Target: a lattice parameter a of 4.46 Å for NiAg2Sn (Pmmn), with a tolerance of 0.01 Å. The setting to vary is the pressure, and the calculations use PBEsol in VASP 6.6.1. We can only run the calculations at 0, 5, 10 and 20 GPa.

The search opens with a run at 0 GPa, which gives 4.54 Å. Because pressure usually shortens the lattice parameters and the current value is too high, the next setting to try is 5 GPa. This yields 4.50 Å. A linear estimate based on the last two runs gives 10.0 GPa. Next is 10 GPa, the closest available setting, with a result of 4.46 Å. This is within the tolerance, so the search ends here.